For ScInN2 (P3m1), the share of In replaced by Ti that gives a lattice parameter c of 5.5148 Å, within 0.0100 Å, is sought here with PET-OMat-S in UPET. The accessible settings are limited to 0, 11.11, 16.67 and 25 %, and no intermediate values can be run.

A first run at 0 % yields 5.5718 Å. With the first run at the end of the available range and its result too high, all remaining candidates lie on one side. 16.67 % is tried next and gives 5.4853 Å. Using a straight line through the last two runs, the estimate is about 11.0 %. The nearest setting, 11.11 %, yields 5.5217 Å. That result lies within the tolerance, so the search stops here after three runs.